**Formation energy as a selection criterion for crystals of space group P4mm**

Among 10 crystals of space group P4mm, which one has a formation energy of -1.912 eV/atom, to within 0.100 eV/atom? Candidates are calculated one after the other with SevenNet-0 in SevenNet.

Earlier calculations provide the mean nearest-neighbour distance for every candidate, as summarised in the following table.

| candidate | mean nearest-neighbour distance (Å) |
|---|---|
| SrHf2PbO6 | 2.180 |
| InCuO2 | 2.063 |
| Sr2SnPbO6 | 2.207 |
| Mn3Ni2Pt3 | 2.536 |
| Fe2Ni3Pt3 | 2.501 |
| TiSnPb2O6 | 2.060 |
| Co2CuPd | 2.497 |
| CoNi3Si2Ge2 | 2.361 |
| PbZrO3 | 2.156 |
| Ba2TiSnO6 | 2.158 |

In earlier results for crystals of space group P4mm, those with a larger mean nearest-neighbour distance have mostly shown a higher formation energy. The search makes use of this relation when selecting candidates.

The first calculation is carried out for Ba2TiSnO6 and yields a formation energy of -2.691 eV/atom.

This is too low, so a crystal with a larger mean nearest-neighbour distance is chosen next: Sr2SnPbO6, with a mean nearest-neighbour distance of 2.207 Å. It gives -1.927 eV/atom.

This crystal is therefore the one sought, and the search ends after two runs.